Find, among 15 films that contain silicon, one with a minimum direct gap of 2.8 eV within 0.1 eV. Each candidate is calculated in turn with PBEsol in the unnamed code.

Below, mean nearest-neighbour distance for each candidate, taken from earlier calculations.

| candidate | crystal structure | film | mean nearest-neighbour distance (Å) |
|---|---|---|---|
| Sr3SiO(001) | Pnma | 7.0 Å | 2.57 |
| WSiO4(110) | I4_1md | 4.3 Å | 1.73 |
| Si6P2N4O3(010) | – | 8 Å, P at the surface | 1.71 |
| CdSiN2(010) | Pna2_1 | 13.3 Å | 1.84 |
| ZnSiO3(11-20) | R-3 | 4.8 Å | 1.77 |
| Sc2Si2O7(110) | C2/m | 5.1 Å | 1.71 |
| Si4Ge3SnC2(010) | Cm | 3.6 Å | 1.99 |
| WSiC2(11-20) | P6_3mc | 6.2 Å | 1.87 |
| Hg5Si2Ge3S5(11-20) | – | 9 Å, Si at the surface | 2.43 |
| Si3SnCl(100) | – | 13 Å, H-capped, Cl at the surface | 2.30 |
| Cu2SiTe3(100) | Imm2 | 4.2 Å | 2.46 |
| ZrSiO4(001) | I4_1/a | 13.1 Å | 1.73 |
| SiGeN2O(001) | P2_1 | 4.8 Å | 1.70 |
| SiGeO4(100) | Pmn2_1 | 7.0 Å | 1.76 |
| LaSi(010) | Pnma | 4.0 Å | 2.67 |

Earlier results for films that contain silicon show mean nearest-neighbour distance and minimum direct gap mostly moving in opposite directions: a larger mean nearest-neighbour distance, a smaller minimum direct gap. The next candidate is chosen accordingly.

The search begins with Si6P2N4O3(010), giving 1.4 eV. Too low, so the next pick has a smaller mean nearest-neighbour distance: SiGeN2O(001), 1.70 Å, giving 2.8 eV. This is the one looked for. It agrees with 2.8 eV within the tolerance.